## Matching a wanted Young's modulus within a set of crystals that contain aluminium

Using PBE in the unnamed plane-wave code, we calculate the Young's modulus of 12 crystals that contain aluminium one by one until a value of 291.0 GPa, within 8.0 GPa, turns up.

Earlier calculations give the following values of mean nearest-neighbour distance for the candidates:

```
candidate,structure,mean nearest-neighbour distance (Å)
Al2Ga3InN6,P-4m2,1.9601
AlHO2,Pmn2_1,1.3704
Al2Ga2SbAs3,R3m,2.5049
Al2Ga2Sb3As,Pm,2.5924
Al3FeCo4,Im-3m,2.4677
Al3As2P,Imm2,2.4191
Al3As2P,Cmc2_1,2.4168
Al5InAs5P,Cm,2.4544
AlGa2SbAs2,P3m1,2.5172
Mg2Al3InS8,R-3m,2.4604
Al2O3,Fdd2,1.8228
LuScAlBiO6,R3,2.0432
```

For crystals that contain aluminium, earlier results show that the Young's modulus is mostly lower where the mean nearest-neighbour distance is larger. We let this guide the search.

First up is LuScAlBiO6, which gives 175.3 GPa. The result is below the target, which points to a crystal with a smaller mean nearest-neighbour distance. For Al2O3, with a mean nearest-neighbour distance of 1.8228 Å, the value obtained is 287.0 GPa. The result is close enough to 291.0 GPa, so we have found the crystal we were after.